### Search for a target minimum direct gap among crystals that contain aluminium

Among 15 crystals that contain aluminium, we searched for one with a minimum direct gap of 2.01 eV to within 0.08 eV. Each candidate was calculated in turn with rev-vdW-DF2 as implemented in VASP. The mean nearest-neighbour distance of each candidate is known from earlier calculations and is listed below.

| candidate | mean nearest-neighbour distance (Å) |
|---|---|
| AlBN2 (Pm) | 1.536 |
| AlSb (zinc blende) | 2.687 |
| AlBN2 (Aem2) | 1.553 |
| MgAl2H8 (P-3m1) | 1.642 |
| AlGe2BiS5 (P3m1) | 2.608 |
| AlTlBr4 (C2/m) | 2.638 |
| AlSiPS (P3m1) | 2.301 |
| ScAlB2N4 (P3m1) | 1.724 |
| AlSiS (R-3m) | 2.340 |
| AlGa2N3 (Imm2) | 1.916 |
| AlPS4 (I222) | 2.104 |
| AlGa2BN4 (P-6m2) | 1.767 |
| AlIn2B3N6 (P-6) | 1.601 |
| YAlBN3 (Cmcm) | 1.716 |
| AlTe (R-3m) | 2.626 |

Earlier results for crystals that contain aluminium show that those with a larger mean nearest-neighbour distance mostly have a smaller minimum direct gap. This trend guides the choice of candidates.

1. For the first candidate, AlPS4, the minimum direct gap came out as 2.46 eV.
2. With the result above the target, we turned to AlSiPS, whose mean nearest-neighbour distance of 2.301 Å is larger. It yielded 1.98 eV.

It is therefore the crystal that was looked for. The search required two runs.